We are given 11 crystals that contain scandium. We look for one whose minimum direct gap equals 1.595 eV to within 0.070 eV. Each candidate is calculated separately with PBEsol in VASP. For each candidate, the formation energy is known from earlier work. We list them here.

```
candidate,structure,formation energy (eV/atom)
LuScAlInO6,R3,-2.943
ScAgO2,R3m,-2.232
Sc2SnPbO6,R32,-2.375
Sc3GaIn2N6,C2/m,-0.974
Sc2SnO5,Pnma,-2.738
CsScI4,Cmmm,-1.478
Sc4AlIn3N8,Pm,-1.093
Sc2Ag2TeSe3,Fmm2,-0.832
YScIn4N6,Cm,-0.576
ScAl3B2N6,P1,-1.328
ScBiO3,Cm,-2.363
```

We can use a trend found in earlier results for crystals that contain scandium. In these crystals, the minimum direct gap is mostly smaller where the formation energy is higher. That guides our choice. Step 1: calculate ScBiO3. The result is 2.405 eV. The last result lies above the target. We pick CsScI4, since its formation energy of -1.478 eV/atom is higher. Its result is 1.592 eV. This is within the tolerance. So this crystal is the one we were looking for.